## A target transverse speed of sound among crystals that contain copper

Among 9 crystals that contain copper, we look for one with a transverse speed of sound of 1.42 km/s, to within 0.05 km/s. Calculations use LDA in SIESTA, one candidate per run. Below, each candidate appears with its mean atomic mass, which is already known.

| candidate | structure | mean atomic mass (u) |
|---|---|---|
| ZnCuS2 | P-4m2 | 48 |
| Mg3CuO4 | Pm-3m | 25 |
| Zn3CuS4 | P-43m | 48 |
| CuTeCN | P6_3mc | 54 |
| In3CuP2Te2 | P-4m2 | 91 |
| Al2CuAsTe2 | I-4m2 | 75 |
| CuAg2Sn | Pmm2 | 99 |
| Cu2BrCl | P-4m2 | 61 |
| MgCu2SiS4 | I-42m | 38 |

The choice is guided by earlier results for crystals that contain copper, where a higher mean atomic mass mostly went along with a lower transverse speed of sound.

The calculation for MgCu2SiS4, our first candidate, gives a transverse speed of sound of 2.89 km/s. That result is too high, so a crystal with a higher mean atomic mass comes next: Cu2BrCl, whose mean atomic mass is 61 u. It gives 1.42 km/s. The value is within the tolerance, so the search ends with this crystal after two runs.